**The biaxial strain in the (0001) plane required for a target minimum optical phonon frequency in Sb (R-3m)**

We sought the biaxial strain in the (0001) plane at which the minimum optical phonon frequency of Sb (R-3m) reaches 83.04 cm⁻¹ within 2.00 cm⁻¹, using PBE calculations in SIESTA 5.4.2. Calculations are available only at the following settings: 0, +1.2, +2.4 and +3.6 %.

The first setting, 0 %, gives a value of 107.16 cm⁻¹. A value above the target at the limiting setting restricted the search to the settings on the opposite side. Accordingly, +2.4 % was chosen for the second run, and it gave 83.22 cm⁻¹. The result is within the tolerance, so no further runs were required.